Which strain along [1-100] under uniaxial stress gives TiCr3O6 (R3) a volume per atom of 9.533 Å³, within 0.006 Å³, is the question here, and calculations with PBEsol in the unnamed plane-wave code settle it. We restrict the runs to -2, -1, 0, +1 and +2 %, and no intermediate settings are computed.

The first run, at +2 %, gives 9.577 Å³.

The value so far is too high. Since stretching a crystal usually gives it more volume, the search moves to 0 %, which gives 9.521 Å³.

The target sits between the values at 0 % and +2 %. The intermediate setting +1 % gives 9.550 Å³.

The search ends without a match. Settings 0 % and +1 % bracket the target of 9.533 Å³, yet both miss it by more than the tolerance. The nearer result belongs to 0 %, at 9.521 Å³, and a straight line through the two results crosses the target at about +0.4 %.

All of these runs appear in the following table, in the order in which they were carried out.

| strain (%) | volume per atom (Å³) |
|---|---|
| 2 | 9.577 |
| 0 | 9.521 |
| 1 | 9.550 |